**Finding a crystal with a given density of states near the Fermi level among films that contain niobium**

This study searches among 10 films that contain niobium for one with a density of states near the Fermi level of 1.4 states/eV per atom, to within 0.1 states/eV per atom, calculating candidates one by one with PBE in GPAW 26.7.0.

For each candidate, the mean nearest-neighbour distance has been computed before. The following table lists these values.

| candidate | crystal structure | film | mean nearest-neighbour distance (Å) |
|---|---|---|---|
| TaNb2C3(001) | Immm | 14.3 Å | 2.1878 |
| NbSi2(0001) | P6_422 | 11.0 Å | 2.5898 |
| TiNbGe4(110) | F222 | 8.7 Å | 2.6083 |
| NbZn3(111) | Cu3Au type | 9.1 Å | 2.6245 |
| NbGa3(100) | I4/mmm | 7.7 Å | 2.6934 |
| Ti2Nb(111) | – | 14 Å, Nb at the surface | 2.8765 |
| NbWMoC3(010) | Amm2 | 7.4 Å | 2.1235 |
| TiNbC(11-20) | P3m1 | 6.2 Å | 2.0706 |
| Ta3Nb(010) | Cmmm | 4.7 Å | 2.7078 |
| Nb4N5(001) | I4/m | 4.3 Å | 2.0929 |

The search is guided by a trend seen in earlier results for films that contain niobium, where a larger mean nearest-neighbour distance mostly comes with a higher density of states near the Fermi level.

The search starts with TiNbGe4(110). Its calculated density of states near the Fermi level is 0.7 states/eV per atom. The value is below the target. The next candidate therefore has a larger mean nearest-neighbour distance: Ti2Nb(111), at 2.8765 Å, gives 1.7 states/eV per atom. A straight line through the last two results puts the target at a mean nearest-neighbour distance of about 2.7960 Å. Of the crystals left, Ta3Nb(010) comes nearest (2.7078 Å), and it gives 1.4 states/eV per atom. With a result of 1.4 states/eV per atom, Ta3Nb(010) meets the target of 1.4 states/eV per atom. The search took three runs.